A target effective electron mass among crystals that contain lead

Among 11 crystals that contain lead, the aim is one with an effective electron mass of 0.67 mₑ, give or take 0.02 mₑ. The effective electron mass is calculated with GLLB-SC in GPAW for one candidate after another. Structural relaxation was done beforehand, with HSE06. Earlier calculations already give the minimum direct gap of each candidate, as the table shows.

| candidate | minimum direct gap (eV) |
|---|---|
| CaPb2O5 (C2/c) | 1.77 |
| ZnCdPbSe3 (P3m1) | 2.21 |
| MgPb2SeS2 (P-3m1) | 1.55 |
| MgZnPbSe3 (P3m1) | 2.57 |
| PbTe (rock salt) | 1.48 |
| HgPb2SeS2 (P-3m1) | 1.12 |
| MgPbP2 (I-42d) | 1.27 |
| ZnSnPbSe3 (P3m1) | 2.04 |
| CdPb2SeS2 (P-3m1) | 1.47 |
| Li8SnPbO8 (Amm2) | 4.13 |
| ZnHgPbSe3 (P3m1) | 1.44 |

Earlier results for crystals that contain lead show that those with a larger minimum direct gap mostly have a larger effective electron mass as well, which helps guide the choice.

1. Starting with ZnSnPbSe3, the calculation gives 0.61 mₑ.
2. Below the target, then. Next in line is ZnCdPbSe3, chosen for its larger minimum direct gap of 2.21 eV, and it gives 0.23 mₑ.
3. With ZnCdPbSe3, the value drifts away from the target despite the rule of thumb. So minimum direct gap is only part of the picture, and the search carries on. Since the value is below the target, Li8SnPbO8 follows, its minimum direct gap of 4.13 eV being larger. It returns 0.71 mₑ.
4. Too high, then. Next is MgZnPbSe3, whose minimum direct gap of 2.57 eV is smaller, and it yields 0.66 mₑ.

This is the crystal the search was looking for, found after four runs.